The search described below seeks the biaxial strain in the (100) plane at which CoSO4 (Cmcm) has a band gap of 0.344 eV, within 0.005 eV, with every run done with PBE in Quantum ESPRESSO. Runs are available at -2.4, -1.2, 0, +1.2 and +2.4 % and at no other settings, which means the setting in question can only be one of these.

A first calculation at 0 % yields 0.297 eV. As the result is too low and the direction of change is not yet known, the next run is placed at +2.4 %, which yields 0.342 eV. After two runs, the setting +2.4 % gives 0.342 eV and thus meets the target of 0.344 eV.